## Finding the right pressure for a chosen band gap in CO2 (P3_221)

For CO2 (P3_221), the aim is a band gap of 6.33 eV, within 0.01 eV. The question is what pressure gets there, and PBEsol calculations in GPAW answer it. Here the choice is restricted: a run can be set up at 0, 2.5, 5, 7.5 and 10 GPa, but nowhere else.

To begin with, a calculation at 0 GPa yields 6.24 eV.

With the first run at a limit of the range and its value too low, the remaining candidates all lie on one side. Trying 2.5 GPa next gives 6.27 eV.

By a linear estimate from the last two runs, the target lies near 7.5 GPa. The run at 7.5 GPa, the nearest setting available, gives 6.33 eV.

That is within the tolerance, so the search ends after three runs.